### Locating the pressure that yields the required lattice parameter a in SiGe (P-6m2)

Runs with PBE in GPAW are used to determine the pressure at which SiGe (P-6m2) has a lattice parameter a of 3.9185 Å, within 0.0020 Å. Results can only be obtained for 0, 0.5, 1, 1.5 and 2 GPa.

A first run at 0 GPa yields 3.9519 Å. At this stage the result is too high. It is known that pressure usually shortens the lattice parameters, so the search moved to 1 GPa, which gave 3.9348 Å. On a linear estimate from the two latest runs, the target lies near 1.95 GPa. The nearest setting is 2 GPa, giving 3.9185 Å. This lies within the tolerance, so the search ends here.